This section looks for a crystal among 15 films that contain sulfur whose surface energy is 0.92 J/m², within 0.01 J/m². Candidates are calculated one after another with Stillinger-Weber in LAMMPS 22 Jul 2025. For each candidate, the mean nearest-neighbour distance is already known from earlier calculations:

```
candidate             crystal structure    film  mean nearest-neighbour distance (Å)
ZnHgS2(11-20)                       R3m   8.1 Å                                2.391
Zn3Cd3TeSe3S2(10-10)               P31m  12.6 Å                                2.464
Zn2CdS3(110)                     Cmc2_1  11.7 Å                                2.377
Zn4CdTe4S(100)                     Imm2   8.7 Å                                2.548
Zn4Se3S(11-20)                      R3m   9.8 Å                                2.415
Zn3Te2S(100)                      I-4m2   6.3 Å                                2.503
Zn3TeSeS(11-20)                    P3m1   8.2 Å                                2.439
Cd2HgS3(11-20)                     P3m1   8.3 Å                                2.528
Zn3SeS2(010)                       Imm2  17.3 Å                                2.374
Zn2CdSeS2(100)                    I-4m2   9.9 Å                                2.409
Zn4CdS5(100)                      I-4m2   7.8 Å                                2.357
Cd5HgS6(010)                         Cm   6.3 Å                                2.527
ZnS(10-10)                       P6_3mc  10.0 Å                                2.340
Cd5SeS4(100)                       Imm2   8.3 Å                                2.535
CdHg4S5(11-20)                      R3m   8.3 Å                                2.533
```

Guided by earlier results for films that contain sulfur, the search assumes that a larger mean nearest-neighbour distance mostly means a lower surface energy.

1. For Cd5SeS4(100), the first candidate, the result is 0.89 J/m².
2. Too low. The search turns to Cd5HgS6(010), whose mean nearest-neighbour distance of 2.527 Å is smaller, and finds 0.92 J/m².

Here the search is complete. This is the crystal that matches 0.92 J/m².